Which of 12 films that contain germanium has an ionisation energy of 8.9 eV, to within 0.1 eV? We calculate the ionisation energy with LDA in VASP, one candidate at a time. The atomic positions and cell shapes come from an earlier relaxation with PBEsol.

Earlier calculations have already provided the band gap for all candidates. They are collected in the following table.

| candidate | crystal structure | film | band gap (eV) |
|---|---|---|---|
| GeSnSeS(11-20) | R3m | 4.0 Å | 1.02 |
| Ge2TeS(010) | Cm | 9.9 Å | 0.54 |
| Si2GeC(010) | Cm | 6.8 Å | 0.31 |
| Ge2SnSe3(010) | Cm | 8.0 Å | 0.73 |
| Ge3TeSeS(010) | Cm | 9.9 Å | 0.58 |
| HfGeTe4(110) | Cmc2_1 | 11.5 Å | 0.53 |
| Ge2SiN4(010) | P2_1/m | 4.5 Å | 0.57 |
| Sr2Ca2SiGe(100) | Pmn2_1 | 9.8 Å | 0.20 |
| GeSnTeS(11-20) | R3m | 6.2 Å | 0.36 |
| Si2GeN4(010) | P2_1/m | 7.4 Å | 1.02 |
| SiGeO4(100) | P-42_1m | 4.3 Å | 3.03 |
| Ti2GeSnO8(010) | Immm | 9.8 Å | 0.95 |

Among films that contain germanium, a larger band gap has mostly gone together with a higher ionisation energy in earlier results, and this guides our choice.

Our first candidate, GeSnTeS(11-20), has an ionisation energy of 4.7 eV. Since we are below the target, we choose a crystal with a larger band gap. SiGeO4(100), at 3.03 eV, gives 9.0 eV. That is close enough to the target of 8.9 eV, so this crystal is our answer.